# Pressure as a means to set the basal-plane lattice thermal conductivity at 300 K of SiO2 (P3_221)

This search seeks the pressure at which the basal-plane lattice thermal conductivity at 300 K of SiO2 (P3_221) equals 10.1 W/(m K) within 0.3 W/(m K), computed with r2SCAN in the unnamed plane-wave code. Calculations are available only at 0, 4, 8 and 12 GPa.

A first calculation at 0 GPa yields 5.5 W/(m K). An end setting was tried first, and its result fell below the target. Settings on one side are left, so 8 GPa is run next, yielding 10.1 W/(m K). With this result within tolerance, the search for 10.1 W/(m K) ends.